# Setting the density of GaInP2 (R3m) by share of P replaced by Sb

At which share of P replaced by Sb does the density of GaInP2 (R3m) reach 4.663 g/cm³, within 0.050 g/cm³? Calculations with PBE in the unnamed plane-wave code are used to find out. For this, the options are 0, 25, 50, 75 and 100 %, with nothing outside that list.

The first run, at 50 %, gives 4.971 g/cm³. The value is too high so far. One run is not enough to tell which direction helps, so we try 25 % next, which gives 4.677 g/cm³. Close enough to 4.663 g/cm³, so no further runs are needed.